For AlB3N4 (Imm2), which pressure gives a minimum direct gap of 2.654 eV within 0.005 eV? Calculations with PBE+D3(BJ) in VASP answer this. The calculations cover 0, 0.5, 1 and 2 GPa. No other settings are available.

Start at 0 GPa. Result: 2.757 eV.
Too high on the first run, which used an end setting. The remaining settings all lie on one side. Next: 1 GPa. Result: 2.704 eV.
By a straight line through the last two results, the target lies at about 1.94 GPa. Closest setting: 2 GPa. It gives 2.657 eV.
This falls within the tolerance, and the search is done.